The aim is to identify, among 12 crystals of two elements, a crystal whose bulk modulus is 299.29 GPa within 7.00 GPa. Candidates are calculated sequentially with r2SCAN, using VASP. Earlier calculations give the following values of volume per atom for the candidates.

```
candidate	structure	volume per atom (Å³)
Cu2Se	antifluorite	16.08
VMo	CsCl type	14.33
VB2	P6/mmm	7.77
Sc2Se3	Immm	24.59
ThAl	Cmcm	26.86
FeSe2	Pnnm	16.44
CdPd2	cubic Laves	17.20
YSn3	Cu3Au type	25.86
PtGe2	Pnnm	17.70
Al3Cu	P4/mmm	14.55
Nb3Si	Pm-3n	16.84
PbS	NiAs type	26.75
```

For crystals of two elements, earlier results indicate that the bulk modulus is mostly lower where the volume per atom is larger. This trend is used to select the next candidate. The first calculation, for Cu2Se, gives 92.93 GPa. With the value too low, the next choice is VB2, whose volume per atom of 7.77 Å³ is smaller. The calculation gives 297.00 GPa. With this result the target of 299.29 GPa is met within the tolerance, and the search among the crystals ends here.